**A worked example: the band gap of InP (wurtzite) as a function of the shear strain between [11-20] and [0001]**

Here we want to know what shear strain between [11-20] and [0001] brings the band gap of InP (wurtzite) to 1.336 eV, within a tolerance of 0.005 eV. Each step is a calculation with HSE06 using the unnamed plane-wave code. You cannot pick any value you like here. Runs are possible at 0, +1.5, +3 and +4.5 %, and at no other settings.

Our first try is at +1.5 %, and it gives 1.421 eV.

Too high so far. One run is not enough to tell the direction, so the next calculation is at +4.5 %, giving 1.339 eV.

Here the result matches the target of 1.336 eV within the tolerance, and the search ends.